Using PBEsol in VASP, the mean nearest-neighbour distance is calculated for one candidate after another, in order to find which of 12 crystals of space group F-43m reaches 2.171 Å within 0.030 Å.

For each candidate, the already known mean atomic mass is listed below.

| candidate | mean atomic mass (u) |
|---|---|
| TiTaIr4 | 166 |
| InAgAu2 | 154 |
| MgGa4CdO8 | 39 |
| CsRbKCrF6 | 42 |
| GaInAs2 | 84 |
| LiYCu4 | 58 |
| KLaCd4 | 105 |
| KCaZrNbO6 | 36 |
| NiCuRhRu | 82 |
| NaSrHfBiO6 | 59 |
| GdMgCo4 | 70 |
| FePd2Pt | 116 |

The choice is guided by earlier results for crystals of space group F-43m: where the mean atomic mass is higher, the mean nearest-neighbour distance is mostly larger as well.

1. The first candidate is InAgAu2, whose mean nearest-neighbour distance comes out as 2.853 Å.
2. To lower the result, the search moves to a lower mean atomic mass: NaSrHfBiO6, with 59 u, gives 2.214 Å.
3. The last two results suggest, by a linear estimate, a mean atomic mass of about 53 u. LiYCu4 is closest among those left, at 58 u. It yields 2.616 Å.
4. Against the rule of thumb, the result for LiYCu4 lies further from the target. Evidently the mean atomic mass does not account for everything, and the search goes on. Since the value is too high, a candidate with a lower mean atomic mass is chosen, namely KCaZrNbO6 (36 u). The calculation gives 2.161 Å.

This lies within the tolerance, and the crystal is accordingly the one sought.